W (bcc): matching a target mean nearest-neighbour distance by varying the pressure

The question was at which pressure the mean nearest-neighbour distance of W (bcc) reached 2.7179 Å, within 0.0020 Å. We answered it with PBEsol calculations in Quantum ESPRESSO 7.5. Runs were possible only at 0, 4, 8 and 12 GPa.

A first run at 0 GPa came out at 2.7298 Å. So far the result was too high. It is known that pressure usually brings the atoms closer together. That pointed to 8 GPa as the next setting. The run gave 2.7089 Å.

A straight line through the last two runs reached the target at about 4.6 GPa. The nearest available setting was 4 GPa. It gave 2.7191 Å. That met the tolerance. The search was over after three runs.